Picking out one of the crystals of space group P-6m2 with a given elastic constant C11

Here there are 11 crystals of space group P-6m2, and the goal is the one whose elastic constant C11 comes to 292.4 GPa, within 20.0 GPa. Each candidate is calculated separately with MACE-MPA-0, using MACE 0.3.16. From earlier calculations we already know the mean nearest-neighbour distance of each candidate, which is listed here:

```
candidate    mean nearest-neighbour distance (Å)
Li3Ga2Ag3                                  2.810
ZrHf5N6                                    2.268
Y2MnCoO6                                   2.002
MgInAu2Sn                                  2.813
Na2CdSnO4                                  2.129
Ti12TlCd2Sn                                2.903
Sc2AlGaO6                                  1.956
TaWSb2                                     2.756
HfTaWC                                     2.374
RbCa4AsO3                                  2.400
Al3WN4                                     2.065
```

What guides the choice is a trend in earlier results for crystals of space group P-6m2: where the mean nearest-neighbour distance is larger, the elastic constant C11 is mostly lower. The first candidate is TaWSb2, with an elastic constant C11 of 211.7 GPa. The value is too low. The next choice is therefore RbCa4AsO3, which has a smaller mean nearest-neighbour distance of 2.400 Å, and its result is 86.0 GPa. Contrary to the rule of thumb, RbCa4AsO3 ends up further from the target. Clearly more than the mean nearest-neighbour distance matters, but the search continues. Since that is too low, Sc2AlGaO6, with a smaller mean nearest-neighbour distance of 1.956 Å, is next. Result: 290.6 GPa. That settles it: this crystal is the one we were looking for.